At which biaxial strain in the (0001) plane does the minimum direct gap of GaN (wurtzite) come to 2.853 eV, within 0.020 eV? The search answers this with G0W0@PBE calculations in VASP. The structures used here come from an earlier relaxation with PBEsol. Calculations are available only at -1.5, -0.75, 0, +0.75 and +1.5 %.

A first calculation at -0.75 % yields 3.097 eV.

This is above the target. A second point is needed to see the trend. At +0.75 % the value is 2.853 eV.

The target of 2.853 eV is reached within the tolerance. The search ends after two runs.